A crystal of required work function, sought among films with (0001) faces that contain titanium

The 9 films with (0001) faces that contain titanium considered here are calculated one at a time with PBEsol in GPAW, until one gives a work function of 4.45 eV within 0.04 eV. The table below lists the mean nearest-neighbour distance for each candidate, taken from earlier calculations.

| candidate | crystal structure | film | mean nearest-neighbour distance (Å) |
|---|---|---|---|
| ZrTi3(0001) | P6_3/mmc | 7.0 Å | 2.82 |
| TiNb(0001) | – | 9 Å, Nb at the surface | 2.88 |
| Ti(0001) | P6/mmm | 9.3 Å | 2.62 |
| Ti3Nb2(0001) | – | 12 Å, Nb at the surface | 2.87 |
| HfTi3(0001) | P6_3/mmc | 7.0 Å | 2.81 |
| TiTa(0001) | – | 9 Å, Ta at the surface | 2.86 |
| Ti3N2(0001) | R-3c | 7.2 Å | 1.98 |
| Ti3In2(0001) | – | 12 Å, In at the surface | 2.84 |
| TiAg(0001) | – | 9 Å, Ag at the surface | 2.78 |

In earlier results for films with (0001) faces that contain titanium, those with a larger mean nearest-neighbour distance have mostly shown a larger work function. The search makes use of this. For Ti3Nb2(0001), the first candidate, the work function comes out at 4.85 eV. The result exceeds the target. The next candidate is therefore Ti(0001), whose mean nearest-neighbour distance is smaller at 2.62 Å, and it yields 3.38 eV. A linear estimate from the last two results places the target near a mean nearest-neighbour distance of 2.80 Å. The closest remaining candidate is HfTi3(0001), at 2.81 Å, which yields 4.45 eV. This crystal meets the target within the tolerance and is the one sought, found after three runs.